Which of 8 crystals of four elements has a minimum direct gap of 1.270 eV, within 0.060 eV? To find out, the minimum direct gap was calculated for one candidate after another with rMS-RPBEl in VASP. The crystal structures had already been relaxed with r2SCAN before these calculations were done. For each candidate, the known mean atomic mass is shown in the table below.

\begin{tabular}{lr}
\hline
candidate & mean atomic mass (u) \\
\hline
HfSiSn2O8 (Cmmm) & 47.67 \\
Al6Sb3As2P (Cm) & 59.00 \\
CdSnAsP (I2\_12\_12\_1) & 84.25 \\
MgSnAsP (I2\_12\_12\_1) & 62.23 \\
SiSn2PbO8 (Cmmm) & 50.06 \\
SiGeSn2O8 (Cmmm) & 38.84 \\
SrPtS2O (Cmcm) & 72.56 \\
ZnSnAsP (I2\_12\_12\_1) & 72.50 \\
\hline
\end{tabular}

The choice of candidates was guided by earlier results for crystals of four elements, in which a higher mean atomic mass is mostly accompanied by a smaller minimum direct gap.

First, HfSiSn2O8 was calculated, and the result is 2.663 eV. As this is too high, a crystal with a higher mean atomic mass was needed, and SrPtS2O, at 72.56 u, gives 0.743 eV. Based on a straight line through the last two results, the mean atomic mass needed is about 65.73 u. The closest remaining candidate is MgSnAsP (62.23 u), giving 1.272 eV. This lies close enough to the target of 1.270 eV, so the search ended with this crystal after three runs.